I wanted to find out which of 9 crystals of space group I-4m2 had a degree of spin polarisation near the Fermi level of 70 %, within 3 %. The candidates were calculated one at a time with PBEsol in VASP. Before these calculations, all structures had been relaxed with PBE. The following table lists the candidates with their mean atomic mass, which did not need to be calculated.

| candidate | mean atomic mass (u) |
|---|---|
| TiVO4 | 27.1 |
| LaFePtGe2 | 107.0 |
| FePdB2 | 46.0 |
| HfCoNiSi2 | 70.5 |
| TiTaO4 | 48.8 |
| TiNbO4 | 34.1 |
| ZrTaCoSi2 | 77.5 |
| FeNiB2 | 34.0 |
| FeCoB2 | 34.1 |

Earlier results showed a trend for crystals of space group I-4m2: those with a higher mean atomic mass mostly had a lower degree of spin polarisation near the Fermi level. This guided which candidate was tried. For the first candidate, TiVO4, the degree of spin polarisation near the Fermi level was 93 %. To bring the value down, a candidate with a higher mean atomic mass was needed. The choice was FePdB2, at 46.0 u, and its result was 68 %. This was the crystal that was being looked for, so the search ended.